CdS (wurtzite): adjusting the thickness of a film with (10-10) faces to obtain a set minimum direct gap

I wanted to know at which thickness of a film with (10-10) faces the minimum direct gap of CdS (wurtzite) would come to 1.684 eV, within 0.030 eV. This was worked out with PBE calculations in VASP 6.6.1. Before these calculations, all structures had been relaxed with PBEsol. Calculations could be done only for the settings 3.6, 7.2, 10.7 and 14.3 Å, and no values between or beyond these were available.

The search began at 10.7 Å, with a result of 1.527 eV. The value was below the target. Since one run could not show the direction, a second run was made at 7.2 Å, which gave 1.669 eV. This result was close enough to the target of 1.684 eV, and the search was stopped after two runs.